# Matching a desired c-axis Drude plasma energy across crystals that contain boron

Calculations with the unnamed plane-wave code at the r2SCAN level were carried out candidate by candidate to find which of 9 crystals that contain boron has a c-axis Drude plasma energy of 3.7 eV within 0.1 eV. The following table collects the volumes per atom of the candidates, which are known from earlier calculations.

| candidate | volume per atom (Å³) |
|---|---|
| MgB2 (P6/mmm) | 9.5 |
| ScB2 (P6/mmm) | 10.1 |
| ReB2 (P6_3/mmc) | 9.1 |
| Nb2B (CdI2 type) | 14.7 |
| V2B (CdI2 type) | 11.3 |
| HfNbB2 (R-3m) | 13.1 |
| SrB2 (P6/mmm) | 14.0 |
| Ta2B (CdI2 type) | 14.5 |
| NbVB (P3m1) | 13.1 |

Among crystals that contain boron, a larger volume per atom has mostly gone with a lower c-axis Drude plasma energy in earlier results, and the choice of candidates is guided by this. For the first candidate, HfNbB2, the calculation gives 6.1 eV. The value lies above the target, and the next candidate, Nb2B, has a larger volume per atom of 14.7 Å³. It yields 3.7 eV. Since this lies within the tolerance, this crystal is the one that was looked for, and two runs were needed in all.